The aim is a band gap of 2.68 eV (tolerance 0.02 eV) for Sr2HfPbO6 (Fm-3m), to be reached by varying the pressure. Calculations use optB88-vdW in SIESTA. The crystal structures were relaxed beforehand with r2SCAN. No setting other than 0, 1.5, 3 and 4.5 GPa can be sampled.

The first run, at 0 GPa, gives 2.53 eV. The first run used a setting at one end of the available range and gave a value below the target, so only settings on one side remain. The next run, at 1.5 GPa, gives 2.64 eV. The step was too small, though correctly directed. The next run, at 4.5 GPa, gives 2.85 eV. With the target bracketed by 1.5 GPa and 4.5 GPa, the next run is at 3 GPa. It yields 2.75 eV. Neither 1.5 GPa nor 3 GPa, which are neighbours in the set of available settings, reaches the target of 2.68 eV within the tolerance, although their results lie on opposite sides of it. 1.5 GPa gives the closest value, 2.64 eV. A linear estimate places the target at roughly 2.0 GPa.